Crystals of three elements: screening for a target effective hole mass

Of 10 crystals of three elements, the one whose effective hole mass equals 0.93 mₑ to within 0.03 mₑ is to be identified. Calculations are done singly, with MS2 using GPAW. The candidates and their band gap, as obtained in earlier calculations, are as follows.

```
candidate	band gap (eV)
Al3SbAs2 (I-4m2)	1.5
TlPbI3 (cubic perovskite)	1.2
InBP2 (P-4m2)	0.6
TaFeSb (half-Heusler)	0.9
Mg3Te2Se (P3m1)	2.5
B2SbP (P-4m2)	0.9
In2CdS4 (spinel)	1.7
CsAuSe (Cmcm)	2.0
HfRhAs (half-Heusler)	0.5
ScInN2 (P-4m2)	1.3
```

For crystals of three elements, previous results indicate that the effective hole mass is mostly larger when the band gap is larger. This is used to order the candidates.

1. First, Al3SbAs2 was calculated, giving 0.27 mₑ.
2. Too low. Following the rule of thumb, CsAuSe was chosen next for its larger band gap of 2.0 eV, and it gave 0.92 mₑ.

This identifies the crystal in question, and no further candidates were examined.